Identification of a crystal with a specified bulk modulus among crystals of two elements

Among 10 crystals of two elements, one with a bulk modulus of 95.3 GPa, within 3.0 GPa, is sought. The bulk modulus is calculated for one candidate at a time at the PET-MAD-S 1.6 level with UPET 0.3.1.

The following table lists the candidates together with their volume per atom, taken from earlier calculations.

| candidate | structure | volume per atom (Å³) |
|---|---|---|
| CuBr | zinc blende | 22.5 |
| ZnPd | CsCl type | 13.9 |
| GeSn | P-3m1 | 29.5 |
| Al5Cu | Cmmm | 15.0 |
| CaPd | CsCl type | 21.4 |
| MgAg2 | cubic Laves | 19.4 |
| SnS | rock salt | 24.7 |
| BeAu | P2_13 | 13.0 |
| Cd2C | antifluorite | 16.5 |
| Hf3As4 | C2/m | 21.5 |

Earlier results for crystals of two elements show that a larger volume per atom mostly goes with a lower bulk modulus, and this trend is used to guide the choice of candidates.

1. The first candidate, Hf3As4, yields a bulk modulus of 86.5 GPa.
2. A smaller volume per atom is sought next because the value is too low, and MgAg2, with a volume per atom of 19.4 Å³, gives 72.3 GPa.
3. The result for MgAg2 moves away from the target, contrary to the rule of thumb, indicating that volume per atom alone does not determine the outcome. The search is continued. A smaller volume per atom is sought next because the value is too low, and Cd2C, with a volume per atom of 16.5 Å³, gives 96.6 GPa.

This result is within the tolerance, so this crystal was identified as the one sought.